**Screening single layers that contain chlorine by electron affinity**

This search goes through 8 single layers that contain chlorine, calculating one electron affinity at a time with PBE in ABINIT, until one comes within 0.040 eV of 4.502 eV. The crystal structures were relaxed beforehand with PBEsol, a different method from the one used for these calculations.

From earlier calculations, the candidates have the following values of band gap.

```
candidate  band gap (eV)
KBiCl4               2.8
CdHgCl4              2.8
CaCdCl4              4.2
BiSbCl6              2.9
MnCdCl4              2.0
AgBiCl4              1.7
MgCdCl4              4.3
ZnCdCl4              4.2
```

Earlier results for single layers that contain chlorine show that those with a larger band gap mostly have a smaller electron affinity. We use this to guide the choice of the next candidate. The first candidate is ZnCdCl4, with an electron affinity of 3.577 eV. Too low. The next choice is AgBiCl4, with a smaller band gap of 1.7 eV, and it yields 4.504 eV. This crystal is the one we were looking for, so the search ends after two runs.